Problem: find the thickness of a film with (110) faces at which the surface energy of PbSe (rock salt) reaches 0.253 J/m² within 0.006 J/m². The surface energy is calculated with PBE in Quantum ESPRESSO. The set of permitted settings is restricted to 4.4, 8.8, 13.2 and 17.6 Å.

Run 1: at 4.4 Å, result 0.182 J/m². An extreme setting was used first and gave a value below the target. The search is thus confined to the settings on the opposite side, of which 13.2 Å is taken next. It yields 0.287 J/m². With the target enclosed between the values at 4.4 Å and 13.2 Å, the next setting is 8.8 Å, which lies between them. It yields 0.252 J/m². The deviation from 0.253 J/m² is within the tolerance. The search is complete after three runs.